This entry determines the strain along [100] under uniaxial stress at which the mean nearest-neighbour distance of CoNiSi4 (C2/m) reaches 2.2837 Å, within 0.0010 Å, using PBEsol calculations in VASP. Runs exist for -3.6, -2.4, -1.2 and 0 % only.

The search begins at 0 %, with a result of 2.2930 Å. The value so far is too high. Since stretching a crystal usually moves its atoms apart, the next setting is -1.2 %, on the side this points to. It gives 2.2864 Å.

Moving further in the same direction, to -2.4 %, gives 2.2789 Å. The search ends without a match. The target of 2.2837 Å falls between the results for -2.4 % and -1.2 %, two neighbouring settings, and neither is within the tolerance. -1.2 % is closer, with 2.2864 Å, and a straight line between the results meets the target at about -1.6 %.